### Worked example: the share of Eu replaced by Ba at which EuO (rock salt) reaches a given transverse speed of sound

At what share of Eu replaced by Ba does the transverse speed of sound of EuO (rock salt) reach 2.484 km/s, to within 0.010 km/s? We answer this with calculations using PBE in the unnamed plane-wave code. Runs are available at 0, 25, 50, 75 and 100 % only, so the answer must be sought among these settings.

We begin at 25 % and obtain 2.605 km/s. Too high so far. To learn which way the value moves, we add a run at 50 %, which yields 2.537 km/s.

A linear estimate from the last two runs puts the target at roughly 69 %. The nearest setting we can use is 75 %, and there the result is 2.484 km/s. That result is close enough to the target of 2.484 km/s, and the search ends after three runs.